**Finding the strain along [001] under uniaxial stress that gives Ba2ZrTiO6 (Fm-3m) a prescribed band gap**

For Ba2ZrTiO6 (Fm-3m), the band gap depends on the strain along [001] under uniaxial stress. The aim is to find the setting that gives 3.91 eV within a tolerance of 0.01 eV, and HSE06 calculations in VASP are used for this. The crystal structures had been relaxed with LDA before these calculations were made. The settings at which a calculation may be performed are restricted to 0, +1, +2 and +3 %.

A first run is made at 0 %, and a value of 3.95 eV is obtained.

The first run is made at an extreme setting and yields a value that is too high. The remaining settings all lie on one side of it, so +2 % is chosen next. The result is 3.87 eV.

From a linear estimate based on the last two results, the target should be reached near +1.0 %. The run is therefore made at +1 %, the closest setting available, and 3.91 eV is obtained.

This value is accepted, as it lies within the tolerance of the target.